## The work function of films that contain gallium and the search for a prescribed value

One of 13 films that contain gallium with a work function of 5.175 eV, within a tolerance of 0.070 eV, is sought. The candidates are calculated in turn with r2SCAN, using the unnamed code.

For each candidate, the mean nearest-neighbour distance has already been calculated. The values are given below.

\begin{tabular}{lrrr}
\hline
candidate & crystal structure & film & mean nearest-neighbour distance (Å) \\
\hline
Sc3Ga2In5N10(010) & – & 8 Å, Ga at the surface & 2.15 \\
Ga2InB2Sb5(11-20) & R3m & 6.1 Å & 2.35 \\
La2GaIn(110) & P4/mmm & 5.4 Å & 3.30 \\
ZnGaCuIr(100) & I-4m2 & 7.6 Å & 2.51 \\
Ti4GaAg(10-10) & – & 8 Å, Ag at the surface & 2.58 \\
Ga3Pt2(0001) & P-3m1 & 5.3 Å & 2.58 \\
GaInP2(11-20) & R-3m & 5.6 Å & 2.54 \\
GaInN2(010) & R-3m & 4.8 Å & 2.13 \\
Ga2In7Ru3(100) & – & 10 Å, Ga at the surface & 2.61 \\
AlGa8Ni6(0001) & R-3 & 9.7 Å & 2.40 \\
ScAl2GaP4(110) & P4/mmm & 5.2 Å & 2.45 \\
Ti2GaC(11-20) & P6\_3/mmc & 6.1 Å & 2.18 \\
AlGa2BN4(110) & – & 8 Å, B at the surface & 1.86 \\
\hline
\end{tabular}

In earlier results for films that contain gallium, the work function mostly falls as the mean nearest-neighbour distance rises, a larger mean nearest-neighbour distance going with a smaller work function. This trend guides the selection. The first candidate is Ga2In7Ru3(100), for which a work function of 4.326 eV is obtained. This result is too low, so a crystal with a smaller mean nearest-neighbour distance is taken next: Ti2GaC(11-20), with a mean nearest-neighbour distance of 2.18 Å. It gives 3.143 eV. The result obtained for Ti2GaC(11-20) does not follow the expected trend and moves away from the target. Hence the mean nearest-neighbour distance is not all that counts, and additional candidates are calculated. A crystal with a smaller mean nearest-neighbour distance is needed because the last value is too low. The choice falls on AlGa2BN4(110) (mean nearest-neighbour distance 1.86 Å), which gives 5.130 eV. This crystal meets the target of 5.175 eV within the tolerance and is thus the one that was sought. The search required three runs.